At which biaxial strain in the (0001) plane does the volume per atom of Al3Cu2 (P-3m1) reach 14.542 Å³, within 0.040 Å³? Calculations with LDA in SIESTA answer this. Runs can only be done at -1.6, -0.8, 0, +0.8 and +1.6 %. Nothing in between is available.

We start at 0 % and obtain 14.199 Å³. So far the result is too low. It is known that stretching a crystal usually gives it more volume. This points to +1.6 % as the next setting, and it gives 14.557 Å³.

This meets the tolerance, which ends the search after two runs. Between the runs, interpolation gives about +1.533 % as the point of exactly 14.542 Å³.